This search looks for the biaxial strain in the (100) plane giving NbRu3O8 (Cmmm) an in-plane stress of 8.1 GPa, with a tolerance of 1.0 GPa. Each run is a SevenNet-l3i5 calculation in SevenNet 0.13.0. We can run at -2, -1, +1 and +2 % and at no other settings.

A first calculation at -1 % comes out at -5.5 GPa. +1 % was chosen next because more stretching needs more tensile stress and the last value was too low. It comes out at 4.5 GPa. A straight line through the last two runs reaches the target at about +1.7 %. The nearest setting available is +2 %, which gives 8.1 GPa. That is near enough to 8.1 GPa. Search finished after three runs.